Band gap of MgO (rock salt) as a function of pressure

The pressure at which MgO (rock salt) attains a band gap of 4.48 eV, within 0.03 eV, is sought through calculations with PW91 in SIESTA 5.4.2. The computed data cover only the settings 0, 3, 6 and 9 GPa.

Run one, at 0 GPa, gives 4.28 eV.

Since the result at the extreme setting was already too low, the search continues on the one remaining side with 3 GPa, which gives 4.47 eV. This meets the target within the tolerance and concludes the search.